Among 9 crystals of two elements, we search for one with a maximum zone-centre phonon frequency without LO shift of 212 cm⁻¹ within 7 cm⁻¹, calculating each candidate separately with r2SCAN in VASP. The mean atomic mass of each candidate is already known and listed below.

| candidate | structure | mean atomic mass (u) |
|---|---|---|
| CuS | P4_2/mmc | 47.8 |
| Zr2Ni | I4/mcm | 80.4 |
| MgSe | R3m | 51.6 |
| Nb3W2 | Fmmm | 129.3 |
| ScSe | rock salt | 62.0 |
| LaGa3 | Cu3Au type | 87.0 |
| BaIn3 | Cu3Au type | 120.4 |
| FeCo3 | Cu3Au type | 58.2 |
| AlFe | CsCl type | 41.4 |

To guide the choice, we use a trend from earlier results for crystals of two elements: those with a higher mean atomic mass mostly have a lower maximum zone-centre phonon frequency without LO shift. The first candidate is LaGa3, whose maximum zone-centre phonon frequency without LO shift comes out as 166 cm⁻¹. As the value falls short of the target, the next candidate should have a lower mean atomic mass. This is ScSe, at 62.0 u, which gives 238 cm⁻¹. Drawing a straight line through the last two points suggests a mean atomic mass of roughly 71.0 u. We take Zr2Ni, with 80.4 u, and obtain 209 cm⁻¹. This is the crystal we were looking for, so the search ends.